Strain along [010] under uniaxial stress as a control on the volume per atom of TaNbN2 (Pmma)

For TaNbN2 (Pmma), we search for the strain along [010] under uniaxial stress that yields a volume per atom of 10.676 Å³ within 0.005 Å³, running r2SCAN calculations in VASP. Only the settings -1, -0.5, 0, +0.5 and +1 % enter the calculations, so the answer must come from among them.

We begin at 0 % and obtain 10.647 Å³. The current result is too low, and stretching a crystal usually gives it more volume. The next run therefore uses +0.5 % and yields 10.674 Å³. With this result inside the tolerance, the search concludes.